Which of these 10 crystals that contain oxygen reaches an elastic constant C12 of 243.0 GPa within 6.0 GPa? Running them in turn with PBEsol in ABINIT. Known from earlier runs: the formation energy of each candidate. See the table.

```
candidate	structure	formation energy (eV/atom)
Li2O	antifluorite	-1.873
HfO2	P4_2/nmc	-3.585
YAlO3	cubic perovskite	-3.313
CaZn3O4	P-43m	-1.788
ZrGeO3	cubic perovskite	-2.085
SrTiO3	cubic perovskite	-3.272
AlInO3	R3c	-2.321
BaSnO3	cubic perovskite	-2.264
ZrO2	P4_2/nmc	-3.506
PbZrO3	cubic perovskite	-2.482
```

Among crystals that contain oxygen, earlier results link a higher formation energy to a lower elastic constant C12 in most cases. The choice follows this. First calculation, YAlO3: 119.7 GPa. Too low a result points to a lower formation energy, and HfO2, at -3.585 eV/atom, is calculated next, yielding 243.3 GPa. That matches the target of 243.0 GPa. This is the crystal we looked for.